## Silver-doped crystals: screening by change in volume per atom

The change in volume per atom of 11 silver-doped crystals is calculated one by one with r2SCAN in the unnamed code until one comes to 0.5 % within 0.1 %.

Earlier calculations give the distance to the site's neighbours of each candidate, listed below.

```
candidate,crystal structure,defect,mean distance to neighbours (Å)
V3Pd,Pm-3n,"Ag-doped, cell of 32 atoms",2.701
Ti,P6/mmm,"Ag-doped, cell of 36 atoms",2.981
WN,WC type,"Ag-doped, cell of 36 atoms",2.360
CaPd5,P6/mmm,"Ag-doped, cell of 36 atoms",2.710
ZnGeN2,Pna2_1,"Ag-doped, cell of 32 atoms",2.221
MnAl2FeRh4,P4/mmm,"Ag-doped, cell of 32 atoms",2.653
ZrZn2,cubic Laves,"Ag-doped, cell of 24 atoms",2.629
SrTiO3,I4/mcm,"Ag-doped, cell of 40 atoms",2.038
MgCN2,R-3m,"Ag-doped, cell of 64 atoms",2.362
Cu2ZnSnSe4,I-4,"Ag-doped, cell of 32 atoms",2.569
Ta3Au,Pm-3n,"Ag-doped, cell of 32 atoms",2.906
```

In earlier results for silver-doped crystals, those whose distance to the site's neighbours is larger mostly have a smaller change in volume per atom. The selection follows this rule, restricted to silver-doped crystals.

Ag-doped Ti comes first and gives -0.4 %.

Too low: the search moves to a smaller distance to the site's neighbours, choosing Ag-doped MnAl2FeRh4 (2.653 Å). The result is 1.0 %.

A straight line through the last two results puts the target at a distance to the site's neighbours of about 2.770 Å. Ag-doped CaPd5 comes nearest among those left (2.710 Å) and gives 0.5 %.

The search stops here, since this crystal meets the target. Total: three runs.